**Finding a target substitution energy within lead-doped crystals that contain phosphorus**

The question is which of 11 lead-doped crystals that contain phosphorus reaches a substitution energy of 1.07 eV, within 0.05 eV. I compute the candidates one by one with PET-MAD-S 1.6 in UPET.

The table gives the distance to the site's neighbours of each candidate, taken from earlier calculations.

```
candidate   crystal structure                                                                defect  mean distance to neighbours (Å)
Al2InP3                  P3m1  Pb-doped, −2.4% biaxial strain in the (0001) plane, cell of 24 atoms                             2.58
Ga2In2AsP3                R3m                                            Pb-doped, cell of 32 atoms                             2.61
AlInSbP                  P3m1                                            Pb-doped, cell of 36 atoms                             2.79
Al4Ga2AsP5                 Cm                                            Pb-doped, cell of 36 atoms                             2.61
In2AsP                    R3m    Pb-doped, +3% biaxial strain in the (0001) plane, cell of 28 atoms                             2.73
In5As3P2                 Imm2                                            Pb-doped, cell of 30 atoms                             2.70
AlGa5As2P4               P3m1                                            Pb-doped, cell of 36 atoms                             2.65
AlInAsP                    Pm                                            Pb-doped, cell of 24 atoms                             2.66
CaCuP                P6_3/mmc                                            Pb-doped, cell of 24 atoms                             2.64
In6SbP5                    Pm                                            Pb-doped, cell of 24 atoms                             2.68
In2SbP                    R3m                                            Pb-doped, cell of 28 atoms                             2.81
```

Earlier results for lead-doped crystals that contain phosphorus show that those with a larger distance to the site's neighbours mostly have a lower substitution energy. I used this to choose among the candidates. Pb-doped AlInAsP comes first, and its substitution energy is 1.33 eV. Too high, so next comes Pb-doped In5As3P2 with a larger distance to the site's neighbours of 2.70 Å, giving 1.17 eV. Drawing a straight line through the last two results, I expect the target at a distance to the site's neighbours of about 2.73 Å. Pb-doped In2AsP, with 2.73 Å, is nearest and gives 1.03 eV. It matches the target of 1.07 eV, so the search ends with this crystal.